Among 11 crystals that contain aluminium, the search looks for a formation energy of −0.5065 eV/atom, allowing 0.0400 eV/atom. Each candidate is calculated separately with PET-MAD-S 1.6 in UPET. The table lists the mean nearest-neighbour distance of every candidate, taken from earlier calculations.

```
candidate,mean nearest-neighbour distance (Å)
Al2GaP3 (I-4m2),2.3666
Al5GaSb6 (Pmm2),2.6727
YSc4AlN6 (C2/m),2.1954
AlSbPN (R3m),2.1269
AlGa2In3Sb4P2 (C2),2.5806
Al4As3P (R3m),2.4251
Al4SbAs2P (P3m1),2.4613
AlGa2As3 (P3m1),2.4542
AlInS3 (R32),2.4569
Al7Sb6As (R3m),2.6277
Al2Ga (Cmcm),2.8071
```

The choice of the next candidate follows a trend from earlier results for crystals that contain aluminium: where the mean nearest-neighbour distance is larger, the formation energy is mostly higher as well.

Run 1: Al5GaSb6, with a formation energy of −0.2574 eV/atom.

Too high. A crystal with a smaller mean nearest-neighbour distance is chosen, Al7Sb6As (2.6277 Å), and gives −0.2942 eV/atom.

The last two results define a straight line that reaches the target at a mean nearest-neighbour distance of about 2.3681 Å. The next candidate, Al2GaP3 (2.3666 Å), gives −0.6647 eV/atom.

A straight line through the last two results puts the target at a mean nearest-neighbour distance of about 2.4781 Å. Of the remaining candidates, Al4SbAs2P comes nearest (2.4613 Å) and gives −0.5048 eV/atom.

The crystal meets the criterion, so no further candidate is needed. Total: four runs.